The aim is a mean nearest-neighbour distance of 1.9278 Å for MgAl2O4 (spinel), within 0.0030 Å, and the setting to vary is the share of Al replaced by Ga. Each run is a PBEsol calculation in VASP 6.6.1. The runs I have available cover 0, 25, 50, 75 and 100 % and nothing in between.

The first run, at 100 %, gives 1.9810 Å. My first run used a setting at one end of the range, and the value came out too high. That leaves settings on one side only, so I try 75 % next, which gives 1.9536 Å. A straight line through the last two runs reaches the target at about 51 %. The nearest setting available is 50 %, which gives 1.9409 Å.

A linear estimate based on the last two runs points to about 24 %. At 25 %, the nearest available setting, the result is 1.9336 Å. If the value changed linearly, the target would be reached at about 5 %. The closest available setting is 0 %. It gives 1.9262 Å. The result lies within the tolerance of the target, so I am done after five runs.